### Selection of indium-doped crystals that contain gallium by substitution energy

This entry searches 14 indium-doped crystals that contain gallium for a substitution energy of 0.652 eV, within 0.040 eV. Each candidate is calculated in turn with PET-MAD-S 1.6 in UPET 0.3.1.

The changes in volume per atom of the candidates come from earlier calculations. They are as follows.

```
candidate   crystal structure                                                              defect  change in volume (%)
GaP                  wurtzite                                          In-doped, cell of 36 atoms                   1.4
GaPt6Sn                P4/mmm                                          In-doped, cell of 32 atoms                   0.0
AlGaAsN                   R3m                                          In-doped, cell of 28 atoms                   2.5
Ga3AlAs4                 Pmm2                                          In-doped, cell of 32 atoms                   1.4
Li2Ga4PtRh               R-3m  In-doped, +2% biaxial strain in the (0001) plane, cell of 32 atoms                   0.6
AlGa3PN3                 P3m1                                          In-doped, cell of 32 atoms                   2.1
Al3GaP2N2                P3m1                                          In-doped, cell of 32 atoms                   2.0
Ti5Ga4               P6_3/mcm                                          In-doped, cell of 36 atoms                   1.7
AlGa2Sb2As               P2_1                                          In-doped, cell of 24 atoms                   1.7
AlGaAsP                  Pmm2                                          In-doped, cell of 32 atoms                   1.4
GaCuHg2S4                 I-4                                          In-doped, cell of 32 atoms                   0.1
Ti3Ga                P6_3/mmc                                          In-doped, cell of 24 atoms                   1.9
AlGa3O6                    R3                                          In-doped, cell of 40 atoms                   3.0
GaAl3As4                   Pm                                          In-doped, cell of 32 atoms                   1.4
```

Among indium-doped crystals that contain gallium, those with a larger change in volume per atom mostly have a higher substitution energy. The search uses this as a guide.

The first run is for In-doped Li2Ga4PtRh. Its substitution energy is 0.090 eV. This is too low. A crystal with a larger change in volume per atom is next: In-doped GaP, with 1.4 %. It gives 0.480 eV. A straight line through the last two results puts the target at a change in volume per atom of about 1.8 %. Of the candidates left, In-doped Ti3Ga comes nearest, with 1.9 %. It gives 0.836 eV. Too high. In-doped Ti5Ga4 is chosen next for its smaller change in volume per atom of 1.7 %. The result is 0.661 eV. This crystal is the one sought. The search ends.